Matching a wanted change in volume per atom within germanium-doped crystals

Which of these 15 germanium-doped crystals has a change in volume per atom of -1.389 %, within 0.200 %? We calculate the change in volume per atom one candidate at a time with rigid-ion Morse in LAMMPS.

From previous calculations we know the distance to the site's neighbours for every candidate. Here they are:

| candidate | crystal structure | defect | mean distance to neighbours (Å) |
|---|---|---|---|
| Ba2SnO4 | I4/mmm | Ge-doped, cell of 35 atoms | 1.94 |
| MgSiO3 | Imm2 | Ge-doped, cell of 30 atoms | 1.88 |
| BaSnO3 | cubic perovskite | Ge-doped, cell of 40 atoms | 1.96 |
| ZrO2 | rutile | Ge-doped, cell of 24 atoms | 1.96 |
| Mg3ZnSn2O8 | R-3m | Ge-doped, cell of 28 atoms | 1.73 |
| Zn2SiSnO6 | P2_1/c | Ge-doped, cell of 40 atoms | 1.89 |
| MgZnSi2O6 | R3 | Ge-doped, cell of 40 atoms | 1.87 |
| ZnSnO3 | R3c | Ge-doped, cell of 40 atoms | 1.93 |
| CaLi2SiO4 | I-42m | Ge-doped, cell of 32 atoms | 1.70 |
| Ba3SiO5 | I4/mcm | Ge-doped, cell of 72 atoms | 1.69 |
| Al2SiO5 | Pnma | Ge-doped, cell of 32 atoms | 1.69 |
| SnO2 | Pa-3 | Ge-doped, cell of 48 atoms | 1.96 |
| TiO2 | P4_2/mnm | Ge-doped, cell of 24 atoms | 1.92 |
| ZnSi2SnO7 | C2 | Ge-doped, cell of 33 atoms | 1.72 |
| Si3SnO8 | C2/m | Ge-doped, cell of 36 atoms | 1.89 |

Among germanium-doped crystals, a larger distance to the site's neighbours has mostly gone with a smaller change in volume per atom in earlier results, so that is our guide here.

We began with Ge-doped Ba2SnO4, whose change in volume per atom comes out at -2.284 %. The value is too low, so we went for Ge-doped MgSiO3, which has a smaller distance to the site's neighbours of 1.88 Å. It gives 1.497 %. Drawing a straight line through the two latest results, the target should sit at a distance to the site's neighbours of roughly 1.93 Å. Among those left, Ge-doped ZnSnO3 is nearest at 1.93 Å. Its result is -1.773 %. A straight line through the last two results puts the target at a distance to the site's neighbours of about 1.92 Å. Of the candidates left, Ge-doped TiO2 comes closest, with 1.92 Å, and it gives -1.321 %. That matches the target of -1.389 %, so this crystal is our answer and the search is done.